I want to know at which biaxial strain in the (001) plane the strain normal to the plane of SrFeNO2 (P4/mmm) comes to −0.49 %, within 0.10 %. To find out, I run PBE calculations in VASP. The settings at which I am able to carry out runs are -2, -1, +1 and +2 %.

The first run, at +2 %, gives −0.96 %. My result is too low at this point. Since a crystal that is stretched in a plane usually gets thinner across it, the next setting should be +1 %. It gives −0.49 %. This result lies within the tolerance of the target value, so no further run is needed.